Minimum direct gap of TiSi3C4 (P-4m2) as a function of biaxial strain in the (001) plane

Calculations with LDA in SIESTA are used to find the biaxial strain in the (001) plane that gives TiSi3C4 (P-4m2) a minimum direct gap of 1.300 eV, with a tolerance of 0.004 eV. Before the calculations, the structures were relaxed using PBEsol. Runs are available at -2, -1, 0, +1 and +2 % and at no intermediate or further settings.

At −2 %, the first calculation gives 1.251 eV. The first run used a setting at one end of the available range, and the result was too low. Only settings on one side are therefore left, and −1 % was run next. It gave 1.280 eV.

From the last two runs, a linear estimate gives roughly −0.3 %. The next run is therefore at 0 %, the nearest possible setting, and gives 1.302 eV. Since this is close enough to 1.300 eV, the search is complete.